Which of 8 crystals that contain magnesium has a band gap of 2.5 eV, within 0.1 eV? The band gap is calculated for one candidate at a time with PBEsol in ABINIT. Structures had previously been relaxed with PBE. Each candidate's mean atomic mass, known in advance, is given below.

```
candidate,structure,mean atomic mass (u)
MgSnO3,R-3,38
MgZnNiAu,P4/mmm,86
MgCuS2,P-4m2,38
MgO,P6_3mc,20
Mg3N2O8,P2_1/c,18
MgSe,P6_3mc,52
MgS,P6_3mc,28
MgSnPb4Se4S2,P2/m,113
```

Earlier results for crystals that contain magnesium show that those with a higher mean atomic mass mostly have a smaller band gap, which guides the choice of candidates.

Starting with Mg3N2O8, the result is 5.0 eV.

Too high, so the search turns to a higher mean atomic mass, choosing MgSe (52 u), which gives 2.4 eV.

The search ends here, as this crystal fulfils the requirement.